Using VASP with PBEsol, we search for the biaxial strain in the (100) plane at which the volume per atom of ZnGeSeC (I2_12_12_1) equals 17.20 Å³ within 0.03 Å³. The set of available settings is limited to 0, +1.5, +3 and +4.5 %.

We start at +1.5 %, which gives 16.84 Å³. The value so far is too low. Since stretching a crystal usually gives it more volume, the next setting should be +4.5 %, which gives 17.21 Å³. As this falls within the tolerance, we stop the search, having made two runs in total.